Here the question is which of 10 crystals that contain germanium reaches a minimum direct gap of 1.50 eV, within 0.10 eV. The candidates are calculated with PBEsol+D3(BJ) in GPAW 26.7.0, one at a time.

The following table shows the formation energy of the candidates, as found in earlier calculations.

<table>
<tr><th>candidate</th><th>structure</th><th>formation energy (eV/atom)</th></tr>
<tr><td>GeO2</td><td>Fd-3m</td><td>-1.4456</td></tr>
<tr><td>Li2MgGeO4</td><td>C2/m</td><td>-2.2846</td></tr>
<tr><td>GeC</td><td>P6_3/mmc</td><td>0.9496</td></tr>
<tr><td>Li2CdGeO4</td><td>C2/m</td><td>-1.7678</td></tr>
<tr><td>GeC</td><td>zinc blende</td><td>0.3430</td></tr>
<tr><td>GeC</td><td>wurtzite</td><td>0.3450</td></tr>
<tr><td>GeSiC2</td><td>P-4m2</td><td>0.0340</td></tr>
<tr><td>GePbC2</td><td>P-4m2</td><td>0.9709</td></tr>
<tr><td>GeC</td><td>P3m1</td><td>0.3426</td></tr>
<tr><td>Li2ZnGeO4</td><td>C2/m</td><td>-1.9138</td></tr>
</table>

For crystals that contain germanium, a higher formation energy has mostly gone together with a smaller minimum direct gap in earlier results. We use this to decide which candidate to try.

The first candidate is GeC (wurtzite), with a minimum direct gap of 2.97 eV. This is above the target. A higher formation energy should help. GePbC2 has a formation energy of 0.9709 eV/atom, and its result is 0.59 eV. A straight line through the last two results puts the target at a formation energy of about 0.7316 eV/atom. Of the remaining candidates, GeC (P6_3/mmc) comes nearest, with 0.9496 eV/atom, and gives 1.03 eV. After three runs, it is worth taking stock. The rule behind the search, together with the values computed so far, places the wanted formation energy between 0.3450 eV/atom and 0.9496 eV/atom. None of the candidates left to try has a value in that interval, so the search stops at this point. Of the crystals computed, GeC (P6_3/mmc) came closest, at 1.03 eV.